Here the goal is a minimum direct gap of 1.690 eV for GaIn3Se4 (single layer), within 0.040 eV, and the setting to vary is biaxial strain in its plane. All runs use revPBE+D3 in SIESTA. Structures came from an earlier relaxation with PBEsol. Runs were only possible at 0, +1, +2 and +4 %, so the answer is limited to those points.

The first run, at 0 %, gives 1.905 eV. With the first run at the end of the range already too high, the search could only move one way. Running +1 % gave 1.713 eV. Close enough: the result is within tolerance, and two runs were needed in total.